**Locating the pressure that yields a desired lattice parameter a for Sr2Zr2Se5O (Amm2)**

We determine the pressure at which Sr2Zr2Se5O (Amm2) attains a lattice parameter a of 6.203 Å to within 0.009 Å, using PBE in GPAW. Runs can be carried out only at 0, 1.5, 3 and 4.5 GPa, with no intermediate settings.

The first run, at 0 GPa, gives 6.264 Å. The value obtained so far is too high. It is known that pressure usually shortens the lattice parameters, so the search moves to 1.5 GPa and obtains 6.207 Å. This value falls inside the tolerance, which concludes the search.